We searched for the strain along [1-100] under uniaxial stress at which Ge2Sb2Te5 (P-3m1) had a volume per atom of 31.53 Å³, allowing a deviation of 0.02 Å³. All runs used rVV10 in the unnamed code. We could only run calculations at -2.4, -1.6, -0.8 and 0 %, so we limited the search to these settings.

The first run, at 0 %, gave 31.63 Å³. At this point the value was too high. We knew that stretching a crystal usually gives it more volume, so we chose -1.6 % as the next setting, on the side that this pointed to. It gave 31.43 Å³.

Using a linear estimate from the last two runs, we expected the target at about -0.80 %. The run at -0.8 %, the nearest available setting, gave 31.53 Å³. That result fell within the tolerance of the target, and we ended the search after three runs.